I searched for the uniaxial strain along z that gave HfO2 (fluorite) a pressure of 7.3 GPa within 0.6 GPa, calculating each setting with PBEsol in the unnamed plane-wave code. Runs were possible at -3, -2.5, -0.5, +0.5, +1, +1.5, +2, +2.5 and +3 % and at no other settings.

I started at +0.5 %, which gave −1.3 GPa. The result so far was too low, and stretching a crystal lowers the pressure in it. That pointed to −0.5 % as the next setting, which gave 1.3 GPa.

The last two runs, joined by a straight line, pointed to about −2.81 %. The closest setting I could use was −3 %, and it gave 8.6 GPa. Drawing a straight line through the last two results put the target at roughly −2.55 %, so I ran the closest available setting, −2.5 %. It gave 7.1 GPa. With that run inside the tolerance, the search was complete after four runs.